### Adjusting strain along [1-100] under uniaxial stress to reach a set band gap for AlInO3 (R3c)

The strain along [1-100] under uniaxial stress is sought at which AlInO3 (R3c) has a band gap of 4.099 eV (tolerance 0.006 eV). Runs are done with HSE06@PBE in GPAW. Structures used here come from an earlier relaxation with PBEsol. Runs can only be made at the following settings: -1, 0, +1 and +2 %.

Starting at 0 %, the result is 4.084 eV.
This is too low, and the direction is not yet known. A second run at +1 % gives 4.037 eV.
The value moved away from the target, so -1 %, on the opposite side, is run next. Result: 4.103 eV.
The search ends here, since the result is close enough to the target. Total: three runs.
An interpolation between the runs places exactly 4.099 eV at about -0.79 %.